## Finding the right minimum direct gap among crystals that contain indium

The task: among 10 crystals that contain indium, find one whose minimum direct gap is 2.4 eV, within 0.1 eV. We run HSE06 in PySCF for one crystal at a time. The crystal structures were relaxed beforehand with a different method, PBE. We do not need to calculate the mean atomic mass. It is known for all candidates:

```
candidate  structure  mean atomic mass (u)
In2SeS        Pmn2_1                    85
InAgS2         I-42d                    72
AlInP2         P-4m2                    51
AlIn3P4         Pmm2                    62
AlGaInSb3       P3m1                    96
GaInAsP         P3m1                    73
AlGaInAs3       P3m1                    73
InAlN2        P4/mmm                    42
In3AsP2         P3m1                    80
GaIn2N3         P3m1                    57
```

Earlier results for crystals that contain indium link the two properties the opposite way: a higher mean atomic mass mostly comes with a smaller minimum direct gap. This holds for crystals that contain indium, and we use it to guide the choice. The first candidate is AlGaInSb3. Its minimum direct gap comes out as 0.2 eV. We are below the target. So we look for a lower mean atomic mass. AlIn3P4, at 62 u, gives 1.6 eV. The linear estimate from the last two results is a mean atomic mass of about 43 u. InAlN2, at 42 u, is the nearest one left. Its result is 3.2 eV. From the last two results, a straight line points to a mean atomic mass of roughly 52 u. We take AlInP2, with 51 u, as the closest. It gives 2.4 eV. That is close enough to 2.4 eV. This crystal is the one we wanted.